### Looking through crystals that contain gallium for a given minimum direct gap

We search 15 crystals that contain gallium for a minimum direct gap of 1.31 eV, within 0.05 eV, calculating one candidate at a time with PBE in VASP.

We start with what we have, the mean atomic mass of every candidate:

```
candidate   structure  mean atomic mass (u)
Y4AlGa3N8         P-4                  44.0
Al3Ga2InP6       P31m                  43.4
Ga8As7P            Pm                  69.6
Mg2ScGa3O8         Cm                  30.8
Sc4GaB2N7          Cm                  26.4
YGa3N4             Cm                  44.3
Al3Ga2As4P        R3m                  55.1
GaInTl2Se4      I-42m                 113.6
Ga5In2P7          R3m                  56.8
Sc3Al4GaN8       R-3m                  26.5
Ga3In2P5        I-4m2                  59.4
AlGa7As5P3         Cm                  61.4
Ga3AlN4         Pm-3m                  36.5
NbGaO4          I-4m2                  37.8
Sc2GaInN4        P3m1                  41.3
```

If we look at earlier results for crystals that contain gallium, a higher mean atomic mass mostly comes with a smaller minimum direct gap. We choose the next candidate with that in mind.

We start with Al3Ga2As4P, and its minimum direct gap comes out at 0.88 eV. Too low. We move to a lower mean atomic mass and take Sc2GaInN4, whose mean atomic mass is 41.3 u. It gives 1.32 eV. That matches what we want, so this crystal is our answer.